### Worked example: which thickness of a film with (001) faces yields the wanted electron affinity for RbF (rock salt)

Our target is an electron affinity of 0.885 eV for RbF (rock salt), with a tolerance of 0.004 eV. The quantity to vary is the thickness of a film with (001) faces. Calculations are done with LDA in VASP. The allowed settings are 8.2, 10.9, 13.7 and 16.4 Å, and no others.

Step 1: run at 13.7 Å. The value is 0.899 eV. The result is above the target. To learn which way the value moves, we run at 8.2 Å. This gives 0.964 eV.

The direction was wrong. We switch to the other side and try 16.4 Å. This gives 0.882 eV. The result agrees with the target 0.885 eV within the tolerance. We stop after three runs.